This search goes through 9 crystals that contain gallium looking for a shear modulus of 24.88 GPa, within 3.00 GPa. We run MACE-MPA-0+D3(BJ) in MACE 0.3.16 on one candidate at a time. Here is the volume per atom of every candidate, as found in earlier calculations.

```
candidate,structure,volume per atom (Å³)
Y2Sc9GaN12,C2/m,11.65
Ga2In2Te3S,R3m,29.41
GaIn5As2P4,Pm,25.83
ScAlGa2N4,P-42m,11.82
GaInS2,P3m1,24.21
Ga3InTe2SeS,Cm,27.88
Ga2In2Sb3As,R3m,30.22
AlGa2In5Te3Se5,Pm,30.00
Ga3In3AsP5,Cm,23.53
```

We lean on earlier results for crystals that contain gallium, in which a larger volume per atom mostly goes together with a lower shear modulus. The search opens with ScAlGa2N4. Its shear modulus is 77.82 GPa. That is too high, so we moved to a crystal with a larger volume per atom: Ga3In3AsP5, at 23.53 Å³. It gives 33.87 GPa. From the last two points, a straight line suggests a volume per atom of about 25.93 Å³. We picked GaIn5As2P4, the closest remaining candidate at 25.83 Å³, and got 26.77 GPa. With that, we have found the crystal we wanted, and no further candidates need checking.